This section looks for a band gap of 1.46 eV, within 0.10 eV, among 12 crystals that contain magnesium. We compute the band gap of each candidate separately, with PW91 in GPAW 26.7.0. These calculations start from structures relaxed beforehand with PBEsol. For all candidates, the mean atomic mass is known in advance. It is given below.

| candidate | structure | mean atomic mass (u) |
|---|---|---|
| NaMgHCl2 | P2/m | 23.8 |
| MgTe | wurtzite | 76.0 |
| Li2MgTl | Heusler | 60.6 |
| MgZnO2 | R-3m | 30.4 |
| Mg2Cd2TeSeS2 | Pm | 68.0 |
| MgZrAl2O6 | Imm2 | 26.5 |
| MgZnNF | P-6m2 | 30.7 |
| MgZn3O4 | Amm2 | 35.6 |
| MgZn2Hg | Heusler | 88.9 |
| MgAg2C2O6 | R-3 | 32.7 |
| Lu2MgS4 | I-42d | 71.8 |
| MgHgGeSnO6 | R3 | 51.2 |

Earlier results for crystals that contain magnesium show that those with a higher mean atomic mass mostly have a smaller band gap. This guides the choice of candidate.

1. We start with MgZn3O4. The calculated band gap is 1.35 eV.
2. Since the result is too low, MgAg2C2O6 comes next. Its mean atomic mass of 32.7 u is lower. The calculation gives 1.43 eV.

This crystal meets the target of 1.46 eV. No more candidates need testing.